# Selecting from crystals of three elements by mean nearest-neighbour distance

This search goes through 12 crystals of three elements, calculating the mean nearest-neighbour distance of each in turn with PBEsol in the unnamed plane-wave code, until one reaches 2.8071 Å within 0.0300 Å.

Listed below: the known mean atomic mass of all candidates.

```
candidate              mean atomic mass (u)
BaZrO3 (I4/mcm)                          55
Al2NiB6 (R-3m)                           20
V2CrRh5 (Imm2)                           84
GdInPt4 (F-43m)                         175
Zr2Hf2C (P4/mmm)                        110
MgHfN2 (R-3m)                            58
TiVSi4 (C2/m)                            35
Ti3InN (Pm-3m)                           54
CoSbO3 (P4mm)                            46
NbAl5Co4 (P4/mmm)                        46
CoPtSi (half-Heusler)                    94
CoSnF6 (Fm-3m)                           36
```

For crystals of three elements, a higher mean atomic mass has mostly gone with a larger mean nearest-neighbour distance in earlier results. The choice is guided by that.

1. First up: CoSnF6, with a mean nearest-neighbour distance of 1.9807 Å.
2. Too low. Turning to a higher mean atomic mass, the next candidate is GdInPt4 (175 u), which gives 2.8189 Å.

This is the crystal that was looked for. It meets 2.8071 Å, and the search needed two runs.